## Progress report: searching crystals of space group P4/nmm for a chosen c-axis product of resistivity and mean free path

This search covers 11 crystals of space group P4/nmm. The aim is a c-axis product of resistivity and mean free path of 10.4 ×10⁻¹⁶ Ω m², with a tolerance of 1.0 ×10⁻¹⁶ Ω m², and the c-axis product of resistivity and mean free path is computed with r2SCAN in the unnamed plane-wave code for one candidate at a time.

Earlier calculations already give the volume per atom for every candidate. These values are collected here.

| candidate | volume per atom (Å³) |
|---|---|
| NiPtGe | 13.6 |
| NiRu | 12.1 |
| TiAu | 16.8 |
| TiTaSi | 16.5 |
| TiNbCu | 15.4 |
| HfTaSi | 17.7 |
| CaGaC | 17.5 |
| ZrTaSi | 18.1 |
| PtRu | 14.4 |
| LaGaRu | 23.0 |
| Cu2Ag | 14.0 |

We let earlier results guide the search. For crystals of space group P4/nmm, those with a larger volume per atom have mostly shown a larger c-axis product of resistivity and mean free path.

We started with TiNbCu, which gives 15.9 ×10⁻¹⁶ Ω m².

The result is above the target, which points to a crystal with a smaller volume per atom. Next is Cu2Ag (14.0 Å³), giving 7.9 ×10⁻¹⁶ Ω m².

A straight line through the last two results puts the target at a volume per atom of about 14.4 Å³. Of the remaining candidates, PtRu (14.4 Å³) comes nearest, and it gives 9.7 ×10⁻¹⁶ Ω m².

With this value inside the tolerance, the search is complete and this crystal is the answer.